There are 11 elemental crystals to choose from, and the one wanted has a minimum optical phonon frequency of 140 cm⁻¹, to within 5 cm⁻¹. Its minimum optical phonon frequency is found by calculations with MACE-MPA-0 in MACE 0.3.16, done for one candidate after another.

The table below lists the mean nearest-neighbour distance of each candidate, taken from earlier calculations.

```
candidate      mean nearest-neighbour distance (Å)
Si (P6_3/mmc)                               2.3678
Si (I4_1/amd)                               2.4909
Au (R-3m)                                   2.9398
Lu (hcp)                                    3.4162
La (P6_3/mmc)                               3.7330
Sn (hcp)                                    3.3697
Hf (hcp)                                    3.1318
Be (hcp)                                    2.1950
Zr (hcp)                                    3.1957
In (hcp)                                    3.3679
Sb (R-3m)                                   2.9325
```

Among elemental crystals, the minimum optical phonon frequency has mostly been found to decrease as the mean nearest-neighbour distance becomes larger in earlier results, so this helped decide which candidate to try next.

Be is calculated first, with a result of 476 cm⁻¹. The result lies above the target, so Lu is tried next, as its mean nearest-neighbour distance is larger (3.4162 Å). It gives 53 cm⁻¹. A straight line through the two latest results points to a mean nearest-neighbour distance near 3.1650 Å. The remaining candidate closest to this is Zr (3.1957 Å). The calculation yields 64 cm⁻¹. The result lies below the target, so Au is tried next, as its mean nearest-neighbour distance is smaller (2.9398 Å). It gives 35 cm⁻¹. Against the rule of thumb, Au gives a value further from the target. So the mean nearest-neighbour distance is only a rough guide, and more candidates are tried. Since the result is below the target, a crystal with a smaller mean nearest-neighbour distance is chosen next. This is Si (I4_1/amd), whose mean nearest-neighbour distance is 2.4909 Å, and it gives 142 cm⁻¹. This is within the tolerance of the target, so this crystal is the one that was looked for.